This section records a search among 11 sulfur-doped crystals for one with a substitution energy of 6.144 eV, within 0.200 eV. Each candidate was calculated in turn with MACE-MPA-0 in MACE. Earlier calculations give the distance to the site's neighbours of all candidates, as listed below.

```
candidate    crystal structure                     defect  mean distance to neighbours (Å)
Hf3CN2                   P-3m1  S-doped, cell of 24 atoms                           2.4352
ScGaN2                    R-3m  S-doped, cell of 28 atoms                           2.4361
HfNb3C2N2                P-6m2  S-doped, cell of 32 atoms                           2.4542
Zr4O                     Pm-3m  S-doped, cell of 35 atoms                           2.4708
MgSiO3                    Pnma  S-doped, cell of 40 atoms                           2.2271
Sr2NCl                    R-3m  S-doped, cell of 28 atoms                           2.8682
Sc3Ga2InN6                P3m1  S-doped, cell of 48 atoms                           2.3939
AlGa3In2Sb6               P3m1  S-doped, cell of 36 atoms                           2.5867
NbN                  NiAs type  S-doped, cell of 36 atoms                           2.3479
Sc5InN6                   Cmmm  S-doped, cell of 24 atoms                           2.4420
Sc8P3I3                   C2/m  S-doped, cell of 28 atoms                           2.5148
```

For sulfur-doped crystals, earlier results indicate that a larger distance to the site's neighbours mostly goes with a smaller value of substitution energy, and I chose the candidates with this in mind.

I started with S-doped Zr4O, which gives 3.360 eV. That is too low, so I turned next to a crystal with a smaller distance to the site's neighbours: S-doped NbN, whose distance to the site's neighbours is 2.3479 Å. It gives 2.730 eV. The result for S-doped NbN moved away from the target, against the rule of thumb, so the distance to the site's neighbours is not all that counts. I continue the search. Since the result is too low, the next candidate has a smaller distance to the site's neighbours. I chose S-doped MgSiO3 (2.2271 Å), which gives 6.231 eV. This crystal meets the target of 6.144 eV, and I ended the search here.